Among 9 crystals that contain indium, we search for one with a Young's modulus of 150.56 GPa within 7.00 GPa, calculating each candidate separately with SevenNet-l3i5 in SevenNet. Earlier calculations give the following values of formation energy for the candidates.

```
candidate          formation energy (eV/atom)
AlGaIn2N4 (P3m1)                       −0.364
ScInO3 (Cm)                            −2.476
Al3InO6 (R3)                           −2.596
YSc2In2N5 (Cmcm)                       −0.959
In5SbAs4 (Cm)                          −0.205
AlInSbP (P3m1)                         −0.244
MgZnIn4O8 (F-43m)                      −1.702
GaIn5N6 (R3)                           −0.030
Na2AlIn (F-43m)                        −0.031
```

For crystals that contain indium, earlier results show that a higher formation energy mostly goes with a lower Young's modulus, and the choice of candidates followed this trend.

AlGaIn2N4 is calculated first, with a result of 173.44 GPa. Too high, so a crystal with a higher formation energy is tried: GaIn5N6, at −0.030 eV/atom, which gives 145.66 GPa. This crystal is therefore the one the search was looking for.